Which of 9 crystals that contain tantalum has a density of states near the Fermi level of 0.299 states/eV per atom, within 0.030 states/eV per atom? The density of states near the Fermi level is calculated for one candidate at a time, with WC in SIESTA.

The mean nearest-neighbour distance of every candidate is known from earlier calculations. It is listed in the following table.

| candidate | mean nearest-neighbour distance (Å) |
|---|---|
| TaAs (zinc blende) | 2.4838 |
| Ta3Nb2C5 (C2/m) | 2.2202 |
| Ta3Nb (Cmmm) | 2.8420 |
| HfTa2C3 (P-3m1) | 2.2415 |
| TaSbS5 (I4mm) | 2.3578 |
| Ta2Al3Co (R-3m) | 2.5897 |
| TaCo6Mo (P4/mmm) | 2.5021 |
| K2Ta2P3Cl3 (Amm2) | 2.6186 |
| TiTaPb2O6 (P4/mmm) | 2.1394 |

Earlier results for crystals that contain tantalum show that those with a larger mean nearest-neighbour distance mostly have a higher density of states near the Fermi level. This trend guided the choice of candidates.

The search starts with TaAs. The result is 1.102 states/eV per atom.

This exceeds the target. TiTaPb2O6 is chosen next, since its mean nearest-neighbour distance of 2.1394 Å is smaller. The result is 0.290 states/eV per atom.

This crystal is therefore the one sought.